# Search over strain along [110] under uniaxial stress for the mean nearest-neighbour distance of Si (diamond)

The aim was a mean nearest-neighbour distance of 2.3645 Å for Si (diamond), with a tolerance of 0.0007 Å, reached by varying the strain along [110] under uniaxial stress. All runs were done in GPAW at the PBE level. Runs were available for -1.5, -0.75, 0, +0.75 and +1.5 %, and only for these.

Starting at 0 %, the calculation returned 2.3709 Å. The value so far was too high. Because stretching a crystal usually moves its atoms apart, the next run used -0.75 %, which gave 2.3644 Å.

The search ended here, since the result was within the tolerance. By interpolating between the runs, the setting for exactly 2.3645 Å was estimated at about -0.738 %.